### On the biaxial strain in the (010) plane at which GaIn2Sb2As (Imm2) attains a set mean nearest-neighbour distance

At which biaxial strain in the (010) plane does the mean nearest-neighbour distance of GaIn2Sb2As (Imm2) come to 2.6378 Å, within 0.0020 Å? Calculations with PBEsol, run in GPAW 26.7.0, are used to answer this. Runs can be performed at the following settings only: 0, +1.2, +2.4 and +3.6 %.

The first run is made at 0 %. Result: 2.6094 Å. The value so far is too low. Since stretching a crystal usually moves its atoms apart, +2.4 % was run next. It gave 2.6381 Å. This result lies within the tolerance, so no further runs are needed. Total: two runs.